Lattice parameter a of LaAs (rock salt) as a function of share of As replaced by Sn

LaAs (rock salt): vary share of As replaced by Sn until the lattice parameter a is 6.14 Å (tolerance 0.01 Å). Calculated with PET-OMAD-S using UPET. Runs are available only at 0, 6.25, 12.5 and 25 %.

Start at 12.5 %. Result: 6.18 Å. Value too high. Probe at 0 % to find the direction: 6.14 Å. That meets the tolerance. No further runs needed.